# Searching among crystals that contain magnesium for a target shear modulus

This part of the report searches 8 crystals that contain magnesium for one with a shear modulus of 34 GPa, within 2 GPa, and the shear modulus of each candidate is calculated in turn with MACE-MPA-0 in MACE. Earlier calculations provide the volume per atom of all the candidates, and these values are collected in the following table.

<table>
<tr><th>candidate</th><th>structure</th><th>volume per atom (Å³)</th></tr>
<tr><td>Mg4ZnO5</td><td>C2/m</td><td>9.7</td></tr>
<tr><td>MgSnTe2</td><td>P4/mmm</td><td>30.0</td></tr>
<tr><td>SrMgTe2</td><td>R-3m</td><td>31.7</td></tr>
<tr><td>MgSnN2</td><td>I-42d</td><td>14.4</td></tr>
<tr><td>Mg2ZnCdTe4</td><td>Pm</td><td>34.0</td></tr>
<tr><td>MgCu3O4</td><td>P4/mmm</td><td>9.5</td></tr>
<tr><td>Mg2Cd2SeS3</td><td>P3m1</td><td>25.8</td></tr>
<tr><td>MgHgSe2</td><td>P3m1</td><td>29.1</td></tr>
</table>

Among crystals that contain magnesium, previous results suggest that when the volume per atom is larger, the shear modulus is mostly lower, so this relation was used to select candidates.

I started with MgSnN2, and its shear modulus comes out as 57 GPa. Because the last result is too high, MgHgSe2 was taken next, as its volume per atom of 29.1 Å³ is larger, and the calculation gives 15 GPa. Since the result is too low, I chose a crystal with a smaller volume per atom next, namely Mg2Cd2SeS3 (25.8 Å³), and it gives 16 GPa. Because none of the untried candidates has a volume per atom between 14.4 Å³ and 25.8 Å³, which is where the results and the search rule place the wanted crystal, we stopped after three runs. The closest value belonged to Mg2Cd2SeS3, namely 16 GPa.